Candidates: 9 crystals that contain chlorine. Target effective hole mass: 0.403 mₑ, within 0.040 mₑ. Method: PBE in PySCF, one candidate at a time. Structure relaxation used a different method: PBEsol. The minimum direct gap of every candidate is known from earlier calculations. It is listed below.

```
candidate            minimum direct gap (eV)
Ca3PCl3 (Pm-3m)                          1.8
BaPCl (Cc)                               0.7
Cs2SnPbCl6 (P4/mmm)                      1.1
CsPbIBrCl (Pmmm)                         1.3
Cs2Pb2BrCl5 (Cmmm)                       1.9
Tl3Br2Cl (P-6m2)                         1.8
CaCl2 (Pnnm)                             5.4
CsPbBrCl2 (P4/mmm)                       1.4
CsGeBrCl2 (P4/mmm)                       0.4
```

The choice is guided by earlier results for crystals that contain chlorine. There, a larger minimum direct gap usually means a larger effective hole mass.

1. First up: CaCl2, with a calculated effective hole mass of 3.263 mₑ.
2. That is too high. The next candidate has a smaller minimum direct gap: CsPbBrCl2, at 1.4 eV. It gives 0.149 mₑ.
3. Too low. Ca3PCl3, with a larger minimum direct gap of 1.8 eV, comes next. It yields 0.419 mₑ.

The result matches 0.403 mₑ. This crystal is the answer.